Using r2SCAN in the unnamed plane-wave code, we vary the share of Hf replaced by Nb for HfSi (Pnma) until its lattice parameter a comes to 6.7856 Å, within 0.0040 Å. Keep in mind that runs can be done only at 0, 6.25, 12.5 and 25 %.

The search begins with a run at 0 %, which gives 6.8664 Å.

Starting from an extreme setting gave a value that is too high. That leaves settings on one side only, and the next run, with 6.25 %, gives 6.8520 Å.

We are closer, but not there yet. Going further, to 12.5 %, gives 6.8227 Å.

From the last two runs, a linear estimate places the target at about 20.4 %. At 25 %, the nearest available setting, we obtain 6.7850 Å.

This result is close enough to 6.7856 Å, so we stop here.